Which of 10 crystals of space group I4/mmm that contain chlorine has an effective electron mass of 0.45 mₑ, within 0.01 mₑ? We calculated the effective electron mass one candidate at a time with r2SCAN in the unnamed plane-wave code.

For each candidate the band gap is already known from earlier calculations:

```
candidate    band gap (eV)
CsK3I2Cl2             4.89
HgPb2Cl6              1.09
Ag5BrCl4              1.15
Cs3KI2Cl2             4.65
K2Na3Cl5              5.64
Na5BrCl4              5.56
K4IBr2Cl              4.59
Na4MgTe2Cl2           1.35
Cu5BrCl4              0.80
Li5BrCl4              6.60
```

For crystals of space group I4/mmm that contain chlorine, earlier results show a larger effective electron mass mostly where the band gap is larger, so this trend guides the search.

The first candidate is Na4MgTe2Cl2, whose effective electron mass comes out as 0.37 mₑ. The value is below the target, and the next candidate therefore has a larger band gap. For Cs3KI2Cl2, with 4.65 eV, the result is 0.41 mₑ. The result is under the target, so the next choice was K2Na3Cl5, with its larger band gap of 5.64 eV. It gives 0.43 mₑ. Too low, so a larger band gap was needed next. Li5BrCl4, with a band gap of 6.60 eV, yields 0.45 mₑ. The target, 0.45 mₑ, is thus matched within the tolerance, and the search ends with this crystal after four runs.